Finding the share of Te replaced by Se that gives GeTe (R3m) a chosen density

Using PBEsol in CP2K, we search for the share of Te replaced by Se at which the density of GeTe (R3m) equals 5.78 g/cm³, give or take 0.02 g/cm³. Since calculations could be done at 0, 25, 50, 75 and 100 % only, the question must be answered among these values.

At 75 %, the starting point, the result is 5.67 g/cm³.

This is too low, and a single run does not tell us which way to move, so a second run is made at 50 %. It gives 5.78 g/cm³.

We have thus reached 5.78 g/cm³ within the tolerance, and the search finishes here.